At which thickness of a film with (10-10) faces does the density of states near the Fermi level of AlCu (R-3m) come to 0.340 states/eV per atom, within 0.004 states/eV per atom? This is determined from PBEsol calculations carried out in GPAW 26.7.0. Within the present scheme, calculations are possible exclusively at 4.8, 5.6, 6.3 and 7.1 Å.

A first calculation at 6.3 Å gives 0.329 states/eV per atom. This is below the target. To establish which way the value changes, a second run is made at 4.8 Å, with the result 0.379 states/eV per atom. With the target between the values obtained at 4.8 Å and 6.3 Å, the next calculation is made at 5.6 Å, yielding 0.340 states/eV per atom. With 0.340 states/eV per atom at 5.6 Å, the target of 0.340 states/eV per atom is met, after three runs.